Which of 12 crystals that contain lead has an effective electron mass of 0.44 mₑ, within 0.03 mₑ, is examined here with PBEsol in ABINIT, the effective electron mass being calculated for one candidate at a time.

The minimum direct gap of each candidate, known from earlier calculations, is listed in the following table.

```
candidate,structure,minimum direct gap (eV)
Nb2PbO6,P-31m,2.443
Ba2ZrPbO6,P4/mmm,0.783
HfSnPb2O6,I4mm,2.648
HfTiPb2O6,Imm2,2.754
CsPbI3,cubic perovskite,1.194
ZrPbSeO2,P4/mmm,1.012
ZrTi2Pb3O9,P4mm,2.037
ZrHfPb2O6,I4mm,2.576
BaSn2PbO6,I4mm,0.924
Al2PbS4,Cccm,2.584
CaPbF4,R-3m,4.867
Ba2TiPbO6,P4mm,1.472
```

In earlier results for crystals that contain lead, crystals with a larger minimum direct gap were mostly found to have a larger effective electron mass, and this was taken into account in choosing the next candidate. A value of 0.85 mₑ is found for the first candidate, HfTiPb2O6. The value is too high, and ZrPbSeO2, having a smaller minimum direct gap of 1.012 eV, is therefore examined. It gives 0.13 mₑ. Linear estimation based on the previous two results points to a minimum direct gap of about 1.762 eV. Accordingly, ZrTi2Pb3O9, with 2.037 eV, is calculated next, giving 0.81 mₑ. A straight line through the last two results places the target at a minimum direct gap of about 1.479 eV. Of the remaining candidates, Ba2TiPbO6 comes nearest (1.472 eV) and gives 0.45 mₑ. This crystal meets the target within the tolerance and is thus the one being looked for.